**Search over biaxial strain in the (100) plane for a specified strain normal to the plane of In2O3 (C2/m)**

At what biaxial strain in the (100) plane does In2O3 (C2/m) have a strain normal to the plane of −1.0 %, within 0.2 %? This is determined by calculation, using PBEsol in VASP. For this study, calculations are possible at -2, -1, +1 and +2 % and at no other setting.

The first run, at −1 %, gives 1.0 %.

Because a crystal that is stretched in a plane usually gets thinner across it, a value that is too high points towards +2 %. That setting is run next and yields −1.8 %.

The last two runs, joined by a straight line, point to about +1.1 %. The run at +1 %, the nearest available, gives −0.9 %.

This meets the target of −1.0 % within tolerance. The search is complete after three runs.